Finding the biaxial strain in the (001) plane that gives NiCu7 (Fm-3m) a chosen density

We vary the biaxial strain in the (001) plane for NiCu7 (Fm-3m). The goal is a density of 9.04 g/cm³, within 0.01 g/cm³. The calculations use PET-OMat-S in UPET 0.3.1. Only a fixed set of settings is available. These are -2.4, -1.6, -0.8 and 0 %.

We start at 0 %. The result is 8.99 g/cm³. Our value is too low. It is known that stretching a crystal usually lowers its density. This points to -1.6 % as the next setting. With -1.6 %, the value is 9.09 g/cm³.

Draw a straight line through the last two results. It meets the target near -0.80 %. The closest setting we can use is -0.8 %, which gives 9.04 g/cm³. The result agrees with 9.04 g/cm³ within the tolerance. The search ends after three runs.